Question: which share of Ge replaced by C gives Si5Ge3Sn2 (Cm) a volume per atom of 23.717 Å³, to within 0.400 Å³? Runs with CP2K 2026.2 at the PBEsol level settle it. No setting other than 0, 33.3, 66.7 and 100 % can be run.

The first run, at 66.7 %, gives 18.749 Å³. That is too low, and one run does not show which way to go, so a second run follows at 33.3 %. It gives 21.090 Å³. Still short of the target after the last step, we go further to 0 %, which yields 23.969 Å³. That matches 23.717 Å³ within tolerance, so the search stops here, after three runs. Between the runs, an interpolation puts exactly 23.717 Å³ near 2.9 %.